Finding the biaxial strain in the (001) plane at which InSb (rock salt) reaches a target volume per atom

We sought the biaxial strain in the (001) plane at which the volume per atom of InSb (rock salt) reaches 28.17 Å³, within 0.03 Å³, using r2SCAN calculations in GPAW 26.7.0. Within this study, runs can be made at 0, +0.5, +1 and +1.5 % and at no other setting.

At +1 %, the initial calculation yields 28.40 Å³.

At this stage the result was too high. It is known that stretching a crystal usually gives it more volume, so +0.5 % was chosen next, giving 28.18 Å³.

This lies within the tolerance, and the search for 28.17 Å³ ended after two runs.